Among 9 crystals of space group I-4 that contain phosphorus, a crystal with a minimum optical phonon frequency of 40 cm⁻¹ is sought, within a tolerance of 3 cm⁻¹. Each candidate is calculated in turn, with GFN1-xTB in tblite.

The bulk modulus of each candidate is known from earlier calculations and is listed below.

| candidate | bulk modulus (GPa) |
|---|---|
| In5SbP4 | 63 |
| Al4As2PN | 74 |
| Al5SbP4 | 68 |
| Al4GaP5 | 64 |
| In5AsP4 | 65 |
| In5As4P | 55 |
| In4As2PN | 60 |
| Al5AsP4 | 70 |
| Ga5As4P | 59 |

For crystals of space group I-4 that contain phosphorus, previous results indicate that the minimum optical phonon frequency is mostly higher when the bulk modulus is higher. This is used to order the candidates.

First, Ga5As4P was calculated, giving 75 cm⁻¹.

Too high. Following the rule of thumb, In5As4P was chosen next for its lower bulk modulus of 55 GPa, and it gave 40 cm⁻¹.

The result matches the target of 40 cm⁻¹, so this is the crystal that was looked for. The search took two runs.